### Which of the crystals that contain aluminium has the formation energy I need

I looked for a crystal among 8 crystals that contain aluminium with a formation energy of -0.486 eV/atom, give or take 0.100 eV/atom. Each candidate was calculated in turn with PBE in Quantum ESPRESSO 7.5.

The table below gives the volume per atom of each candidate, taken from earlier calculations.

```json
[
  {"candidate": "Al3Ni2 (R-3m)", "volume per atom (Å³)": 13.7},
  {"candidate": "ScAl2InO6 (R3)", "volume per atom (Å³)": 10.3},
  {"candidate": "Sc3Al2N5 (C2/m)", "volume per atom (Å³)": 10.4},
  {"candidate": "MgAl (R-3m)", "volume per atom (Å³)": 19.5},
  {"candidate": "La2YAl3O9 (Cmmm)", "volume per atom (Å³)": 10.8},
  {"candidate": "AlCuIrRu (P4mm)", "volume per atom (Å³)": 13.4},
  {"candidate": "TaAlRu2 (P4/mmm)", "volume per atom (Å³)": 14.8},
  {"candidate": "Hf4AlN3 (P6_3/mmc)", "volume per atom (Å³)": 13.8}
]
```

In earlier results for crystals that contain aluminium, the formation energy is mostly higher when the volume per atom is larger. This trend guides the choice. I started with Al3Ni2, which gives -0.121 eV/atom. Too high. I moved to AlCuIrRu, whose volume per atom is smaller at 13.4 Å³, and got -0.173 eV/atom. Above the target, so I went to a smaller volume per atom. La2YAl3O9 (10.8 Å³) gives -3.232 eV/atom. After three runs, the search ends without a match. Going by the results so far and the rule I used to pick candidates, the crystal I am after should have a volume per atom between 10.8 Å³ and 13.4 Å³, but none of the untried candidates falls in that range. The closest I got was AlCuIrRu, at -0.173 eV/atom.